We have 10 films with (110) faces that contain copper and want the one whose surface energy is 2.0 J/m², give or take 0.1 J/m². Using EAM in LAMMPS 22 Jul 2025, we compute the surface energy candidate by candidate.

For reference, these are the mean nearest-neighbour distances of the candidates from earlier calculations.

```
candidate      crystal structure    film  mean nearest-neighbour distance (Å)
CoCu2(110)                  C2/m   9.4 Å                                2.476
FeCu3(110)                P4/mmm   5.4 Å                                2.526
Al2CuAg(110)                P4mm   5.9 Å                                2.686
Cu2AgPt(110)                Pmm2   6.6 Å                                2.565
Al7Cu(110)                  Pmmm  11.4 Å                                2.759
Co2CuAg(110)                P4mm   5.7 Å                                2.491
CoNi2Cu2(110)             I4/mmm   5.3 Å                                2.494
Al4Cu(110)                  Immm   9.0 Å                                2.647
Cu(110)                      fcc  11.3 Å                                2.522
Al2Cu(110)                  Pmmm   6.5 Å                                2.593
```

The choice is guided by earlier results for films with (110) faces that contain copper, in which those with a larger mean nearest-neighbour distance mostly have a lower surface energy.

Our first calculation, for Cu2AgPt(110), gives 1.6 J/m². That is too low, so next we take a crystal with a smaller mean nearest-neighbour distance: CoCu2(110), whose mean nearest-neighbour distance is 2.476 Å. It gives 2.0 J/m². This crystal meets the target, and we stop after two runs.